SiGeN2O (Cm): setting the band gap through the choice of biaxial strain in the (001) plane

The aim was a band gap of 3.59 eV for SiGeN2O (Cm), to within 0.01 eV, by adjusting the biaxial strain in the (001) plane. The calculations used PBE in VASP 6.6.1. It should be said that the calculations are restricted to -2.25, -1.5, -0.75 and 0 %.

At 0 %, the calculation gives 3.41 eV. Since the starting point was an extreme setting and the result was too low, the search can only move in one direction. The next candidate is -0.75 %, and it yields 3.50 eV. Drawing a straight line through the two most recent points puts the target near -1.50 %, so the next run is at -1.5 %, the closest setting available, and it yields 3.59 eV. This agrees with 3.59 eV within the tolerance, so no further runs are needed.